## Screening crystals that contain oxygen for a given elastic constant C11

Candidates: 8 crystals that contain oxygen. Wanted: an elastic constant C11 of 130.5 GPa, allowing 6.0 GPa. Each is calculated in turn with SevenNet-0 in SevenNet 0.13.0.

Previously calculated formation energy per candidate:

```
candidate   structure  formation energy (eV/atom)
Sc2GaInO6          R3                       −2.62
BaNb2PbO6      P4/mmm                       −2.39
BaSrZrNbO6       P4mm                       −3.00
MgCuO2          P-6m2                       −1.58
BaSn2PbO6      P4/mmm                       −1.81
SrGe2PbO6      P4/mmm                       −1.79
BaGeO3       P6_3/mmc                       −2.21
Be4Se3O         P-43m                       −1.04
```

In earlier results for crystals that contain oxygen, a lower elastic constant C11 was mostly found together with a higher formation energy. This steers the choice. For BaNb2PbO6, taken first, the calculated elastic constant C11 is 245.9 GPa. That is above the target. Moved to a higher formation energy with MgCuO2, at −1.58 eV/atom. Result: 129.2 GPa. This is the crystal sought (target 130.5 GPa). Search stopped after two runs.